Which of these 12 crystals that contain lead has an effective electron mass of 0.74 mₑ, give or take 0.02 mₑ? We go through them one by one, computing the effective electron mass with PBE in CP2K 2026.2. To start with, this is the minimum direct gap of each candidate from earlier calculations:

| candidate | structure | minimum direct gap (eV) |
|---|---|---|
| ZrSnPb2O6 | R3m | 2.88 |
| ZrSnPb2O6 | I4/m | 2.30 |
| PbSO4 | Pmn2_1 | 3.98 |
| MgPb4Te2Se3 | R3m | 0.55 |
| Pb2Br2O | Cmmm | 1.49 |
| Ca2PbF6 | P-3m1 | 4.96 |
| Si5PbN8 | R-3m | 1.29 |
| La2SnPbO6 | R-3 | 2.94 |
| CdPbSe2 | R3m | 1.50 |
| Si6PbC7 | I-4m2 | 1.04 |
| Pb3SeS2 | P3m1 | 1.27 |
| HfMoPbO6 | F-43m | 1.23 |

For crystals that contain lead, earlier results show that the minimum direct gap and the effective electron mass mostly rise together, with a larger minimum direct gap going along with a larger effective electron mass, and that guides the search. First up is Pb3SeS2, which gives 0.42 mₑ. We're below the target, so we pick ZrSnPb2O6 (R3m), whose minimum direct gap of 2.88 eV is larger. That gives 0.35 mₑ. The rule of thumb let us down with ZrSnPb2O6 (R3m), whose result moved away from the target. The minimum direct gap is only part of the picture, and we continue. We're below the target, so we pick Ca2PbF6, whose minimum direct gap of 4.96 eV is larger. That gives 0.74 mₑ. So the search stops here, since this crystal is the one we were after, found after three runs.